The goal is a minimum direct gap of 4.301 eV for BaTiO3 (Amm2), within 0.020 eV. We vary the strain along [001] under uniaxial stress and calculate each setting with G0W0@PBEsol in VASP. All structures come from a prior relaxation with PBEsol. We can run the calculations only at -1.5, -0.75, 0, +0.75 and +1.5 %.

Our first run uses 0 % and returns 4.112 eV.

The result falls short, and a single run does not tell us which way to move. A run at -1.5 % gives 3.927 eV.

A straight line through the last two runs reaches the target at about +1.53 %. The nearest available setting is +1.5 %, which gives 4.298 eV.

This lies within the tolerance, so the search stops here after three runs.